The question here is which biaxial strain in the (001) plane gives PdPt4 (C2/m) a strain normal to the plane of 1.4 %, within 0.1 %, and we settled it with EAM calculations in LAMMPS. Calculations are available only at -1, -0.5, +0.5 and +1 %, so the answer is limited to these settings.

A first calculation at +0.5 % yields -0.7 %.

It is known that a crystal that is stretched in a plane usually gets thinner across it. As the value so far is too low, the search turned to -1 %, where the result was 1.4 %. The target, 1.4 %, is thus reached within the tolerance after two runs, and the search ends.